Among 11 crystals that contain indium, we seek one whose band gap is 2.685 eV within 0.100 eV, calculating candidates one by one with r2SCAN0 in VASP. The calculations start from structures that had been relaxed with PBEsol.

The following table lists the known mean atomic mass of all candidates.

```
candidate   structure  mean atomic mass (u)
InAlSb2          P3m1                  96.3
GaIn3O6           R-3                  51.0
In2AsP             Pm                  83.9
In3SbAsP         P3m1                  95.4
Ga2InAs3         P3m1                  79.8
ScInCu2O4       P-3m1                  43.9
AlInSbAs         Ima2                  84.6
InAgO2       P6_3/mmc                  63.7
GaIn3Cu4O8       P2/m                  49.8
ScInSi2O7          C2                  29.8
InAlSb2        Pmc2_1                  96.3
```

Which candidate to try is decided with reference to crystals that contain indium, for which earlier work shows that a higher mean atomic mass is mostly accompanied by a smaller band gap.

The first candidate is In3SbAsP, whose band gap comes out at 0.820 eV. Being too low, the result points towards a lower mean atomic mass. The choice falls on InAgO2 (63.7 u), which gives 2.681 eV. This is the crystal that was sought, and the search ends after two runs.